Finding a suitable ionisation energy among films with (010) faces

Which of 13 films with (010) faces has an ionisation energy of 5.131 eV, to within 0.100 eV? We calculate the ionisation energy for one candidate at a time, using r2SCAN+D3(BJ) in the unnamed code.

Earlier calculations give the band gap for every candidate, as shown here.

```
candidate        crystal structure                    film  band gap (eV)
Zn2SiO4(010)                  Pbam                   4.7 Å            2.2
Si2N2O(010)                      –   8 Å, N at the surface            3.6
ScTaO4(010)                   P2/c                   5.7 Å            4.6
LaSbO4(010)                   Pbcn                  12.9 Å            3.5
Nb2O5(010)                    Pmmn                  19.3 Å            1.6
Ag2GeTeS2(010)                Imm2                   5.9 Å            0.7
Ga3Sb2P(010)                  Imm2                  18.7 Å            0.5
MgZnO2(010)                   C2/m                   4.5 Å            0.6
BaSe2(010)                    C2/c                   7.2 Å            1.0
YGaIn2N4(010)                   Cm                   3.6 Å            1.8
Sc4AlGaN6(010)                C2/m                   9.2 Å            1.3
SrAgBiSe3(010)              P2_1/m                  10.4 Å            1.7
Si6Sb2N4O3(010)                  –  8 Å, Sb at the surface            1.7
```

In earlier results for films with (010) faces, the band gap and the ionisation energy mostly rise together, with a larger band gap going with a higher ionisation energy. This tells us which candidate to pick.

We begin with LaSbO4(010), which gives an ionisation energy of 5.456 eV. We are above the target, so we go to Zn2SiO4(010), whose band gap is smaller at 2.2 eV. This gives 5.226 eV. That falls within the tolerance, so the search among the crystals is complete.